### A target volume per atom for TiSi2 (Fddd) and the biaxial strain in the (001) plane that yields it

At which biaxial strain in the (001) plane does the volume per atom of TiSi2 (Fddd) reach 14.03 Å³, within 0.05 Å³? We answer this with calculations using LDA in VASP. The calculations can be done only at -2, -1, 0, +1 and +2 %.

At 0 %, the first run gives 13.57 Å³.
Our value is too low. It is known that stretching a crystal usually gives it more volume. This points to +1 % as the next setting. With +1 %, the value is 13.80 Å³.
A straight line through the last two runs reaches the target at about +2.0 %. The nearest available setting is +2 %. It gives 14.03 Å³.
This value is close enough to the target. No further runs are needed.